The aim here is to find the biaxial strain in the (0001) plane at which MgGaInO4 (R3m) has a mean nearest-neighbour distance of 1.9810 Å, give or take 0.0006 Å. Each run uses PET-OMAD-S+D3(BJ) in UPET. The available settings are limited to -1.6, -0.8, 0, +0.8 and +1.6 %.

We start at -0.8 %, which gives 1.9731 Å. So far the result is too low, and stretching a crystal usually moves its atoms apart. That points to +0.8 %, and the run there gives 1.9794 Å. That moved in the right direction, though not far enough. Going on to +1.6 % gives 1.9808 Å. That is within tolerance of the target, so the search stops here after three runs.

Here are all the runs from above, in the order they were carried out.

```
strain (%)  mean nearest-neighbour distance (Å)
-0.8                                     1.9731
0.8                                      1.9794
1.6                                      1.9808
```